Finding the pressure at which Ba2TaBiO6 (P4/mmm) reaches a target lattice parameter c

I looked for the pressure that brings the lattice parameter c of Ba2TaBiO6 (P4/mmm) to 8.563 Å, within 0.010 Å, using PBE in VASP and trying one setting after another. The settings open to us are 0, 3, 6 and 12 GPa, and no other values can be run.

The first setting was 0 GPa, with a result of 8.725 Å. Since the value was too high and pressure usually shortens the lattice parameters, the sensible next step was 3 GPa. It gave 8.636 Å.

A linear estimate from the last two runs gives roughly 5.5 GPa, and since 6 GPa is the nearest available setting, I ran that and obtained 8.560 Å. Since this lies within the tolerance, the search was complete after three runs.